The question here is what biaxial strain in the (001) plane brings the mean nearest-neighbour distance of Hf2Ti3N5 (Immm) to 2.144 Å, within 0.002 Å. Runs with r2SCAN in VASP 6.6.1 are used to find it. The data set contains runs for -1.6, -0.8, 0, +0.8 and +1.6 %, and for no other settings.

A first run is made at 0 %. It gives 2.151 Å. So far the value is too high. It is known that stretching a crystal usually moves its atoms apart. This points to -0.8 % as the next setting, and the run there gives 2.144 Å. This meets the target of 2.144 Å within the tolerance. The search took two runs in total.